Which of 12 crystals of space group Pmm2 that contain oxygen has a density of 8.868 g/cm³, within 0.200 g/cm³? Candidates are calculated one by one with PBEsol in the unnamed code.

Candidates with their known mean atomic mass:

| candidate | mean atomic mass (u) |
|---|---|
| ZrHf2SiO8 | 50.4 |
| Mg2TiSnO6 | 31.1 |
| ZrHf2GeO8 | 54.1 |
| Nb2O5 | 38.0 |
| HfSnPb2O6 | 80.8 |
| HfTa3Se5O3 | 97.0 |
| Sr2LaNbO6 | 50.3 |
| HfTi2Pb3O9 | 69.3 |
| ZnCdCu2O4 | 46.1 |
| ZrHf2SnO8 | 57.9 |
| HfTiSn2O6 | 56.0 |
| Ba2TiSnO6 | 53.7 |

For crystals of space group Pmm2 that contain oxygen, a higher mean atomic mass has mostly gone with a higher density in earlier results. That trend steers the selection.

Starting point HfTiSn2O6, result 6.961 g/cm³. The result is below target, so HfSnPb2O6, with a higher mean atomic mass of 80.8 u, is next. It gives 9.630 g/cm³. Linear estimate: mean atomic mass near 73.7 u. HfTi2Pb3O9, at 69.3 u, is nearest among those left and gives 8.740 g/cm³. Match found after three runs: this is the crystal that was sought.